The aim was to find, among 8 crystals of space group P-4m2, a crystal with a band gap of 0.83 eV within 0.03 eV. Calculations used optB88-vdW in CP2K, one candidate after another. The table lists the mean atomic mass of each candidate, which was already known.

```
candidate  mean atomic mass (u)
In2AsP                       84
Li2Zn2AsP                    42
Al2SbAs                      63
Tl6BiSb5                    170
ZnSnSb2                     107
ZnSnAs2                      83
ZnSnP2                       62
InAlN2                       42
```

For crystals of space group P-4m2, earlier results show that the band gap is mostly smaller where the mean atomic mass is higher. The search made use of this.

InAlN2 was calculated first. It gives 1.05 eV.

The value is too high. The next candidate, Al2SbAs, has a higher mean atomic mass of 63 u and gives 0.81 eV.

The result lies within the tolerance. This crystal is the one sought for a target of 0.83 eV, found after two runs.